The question was at which biaxial strain in the (010) plane the volume per atom of TiAl6Ru3 (Amm2) would be 14.26 Å³, with a tolerance of 0.03 Å³. It was answered by runs with r2SCAN in the unnamed code. The available settings were limited to -1, 0, +1 and +2 %, and no runs were made at other values.

At 0 %, the starting point, the result was 14.08 Å³. +2 % was tried next and gave 14.47 Å³. It had been chosen because the value was too low and because stretching a crystal usually gives it more volume. A straight line through the last two runs reached the target at about +0.9 %. The nearest available setting, +1 %, gave 14.27 Å³. With this value inside the tolerance, the search was complete after three runs.